Which of 11 crystals of three elements has a Young's modulus of 64.37 GPa, within 5.00 GPa? The Young's modulus is calculated for one candidate at a time with MACE-MPA-0 in MACE.

The table below summarises the volume per atom for each candidate, taken from earlier calculations.

| candidate | volume per atom (Å³) |
|---|---|
| Ba3Zr2Te7 (I4/mmm) | 37.459 |
| NiRuGe2 (P2_1) | 13.678 |
| Mg3CdO4 (P-4m2) | 13.260 |
| Co2PdSi6 (Immm) | 13.872 |
| La2YO2 (I4/mmm) | 28.501 |
| Ti3Nb2Ru5 (P2/m) | 15.152 |
| CoNiGe4 (R-3m) | 15.528 |
| Cd5Se4O (I4/mmm) | 21.977 |
| Ga3BAs4 (P-43m) | 21.110 |
| TaSiC2 (R3m) | 12.351 |
| Ti2CuPt (P4mm) | 15.100 |

Earlier results for crystals of three elements show that those with a larger volume per atom mostly have a lower Young's modulus. This guides the choice of the next candidate.

Starting with Ba3Zr2Te7, the calculated Young's modulus is 42.43 GPa. The result lies below the target, which points to a smaller volume per atom. The next candidate is La2YO2, with 28.501 Å³, and it gives 47.38 GPa. Because the last result falls short of the target, Cd5Se4O is taken next for its smaller volume per atom of 21.977 Å³. Its result is 66.14 GPa. This value satisfies the tolerance, and the search among the crystals stops with this one.